### Elastic constant C13 of crystals of space group P6_3/mmc: search for a target value

This section searches 11 crystals of space group P6_3/mmc for an elastic constant C13 of 15.54 GPa, within 0.70 GPa. Calculations are done individually with VASP, using rev-vdW-DF2. Values of mean nearest-neighbour distance for each candidate, from earlier calculations, are listed below.

| candidate | mean nearest-neighbour distance (Å) |
|---|---|
| GaSe | 2.4684 |
| MoTe2 | 2.7313 |
| TiTe2 | 2.7911 |
| BN | 1.4491 |
| BP | 1.8534 |
| CdSe | 2.6682 |
| MoSe2 | 2.5396 |
| WTe2 | 2.7367 |
| WS2 | 2.4164 |
| GaP | 2.2571 |
| GaS | 2.3485 |

Among crystals of space group P6_3/mmc, a larger mean nearest-neighbour distance has mostly been found together with a higher elastic constant C13 in earlier results. This trend is used to select candidates.

BN is calculated first and gives -2.79 GPa.

The result falls short of the target. The next candidate has a larger mean nearest-neighbour distance: GaP (2.2571 Å), which gives 2.02 GPa.

Too low. Moving to a larger mean nearest-neighbour distance, the next run is TiTe2 (mean nearest-neighbour distance 2.7911 Å), with a result of 15.88 GPa.

The crystal therefore matches the target, and no further candidates are needed.